Looking for the biaxial strain in the (010) plane that puts the mean nearest-neighbour distance of Ge5C7 (Cm) at 1.7446 Å to within 0.0007 Å, using PET-OMAD-S calculations in UPET. The available settings are limited to -2.25, -1.5, -0.75 and 0 %, and the answer must be sought among these.

Starting point 0 %, result 1.7548 Å. With the value too high and knowing that stretching a crystal usually moves its atoms apart, we step over to -1.5 %. That run gives 1.7451 Å. This falls within the tolerance of the target, and the search ends after two runs.